Which of 8 crystals of four elements has a mean nearest-neighbour distance of 2.123 Å, within 0.007 Å? The mean nearest-neighbour distance is calculated for one candidate at a time with PBE+U in VASP. The mean atomic mass of each candidate is already known and listed below.

| candidate | mean atomic mass (u) |
|---|---|
| NaLaTi2O6 (P4/mmm) | 35.36 |
| Sr2TiSnO6 (Fm-3m) | 43.78 |
| Cu2Ag2SO (Cmm2) | 65.15 |
| ZrTiPb2O6 (Fm-3m) | 64.95 |
| RbHfCuN2 (P-4m2) | 71.10 |
| CsHfCuN2 (P-4m2) | 80.59 |
| Ca2TiTaO6 (P4/mmm) | 40.50 |
| Sr2TiTaO6 (P4/mmm) | 50.01 |

Within crystals of four elements, the mean nearest-neighbour distance is mostly larger where the mean atomic mass is higher. Earlier results show this trend. It guides which candidate comes next.

1. The first candidate is Sr2TiTaO6. Its mean nearest-neighbour distance comes out at 2.156 Å.
2. The result is above the target. The next candidate should have a lower mean atomic mass. Sr2TiSnO6, at 43.78 u, gives 2.167 Å.
3. The run for Sr2TiSnO6 went the wrong way. The mean atomic mass evidently does not settle the outcome by itself. Since the value exceeds the target, we move to a lower mean atomic mass and take NaLaTi2O6, whose mean atomic mass is 35.36 u. The result is 2.114 Å.
4. A linear estimate from the last two results gives a mean atomic mass of about 36.79 u. The closest remaining candidate is Ca2TiTaO6, at 40.50 u. The result is 2.123 Å.

The search ends with this crystal, after four runs. Its result is within the tolerance.